**Finding the pressure that gives TaNbW2 (F-43m) a set maximum zone-centre phonon frequency without LO shift**

Goal: a maximum zone-centre phonon frequency without LO shift of 246 cm⁻¹ ± 1 cm⁻¹ for TaNbW2 (F-43m), by varying the pressure. Calculations: PBEsol, VASP. The search is restricted to the settings 0, 3, 6 and 12 GPa.

A first run at 3 GPa yields 242 cm⁻¹. Too low, and one run shows no direction, so a second run follows at 6 GPa: 246 cm⁻¹. This matches 246 cm⁻¹ within the tolerance. The search ends after two runs.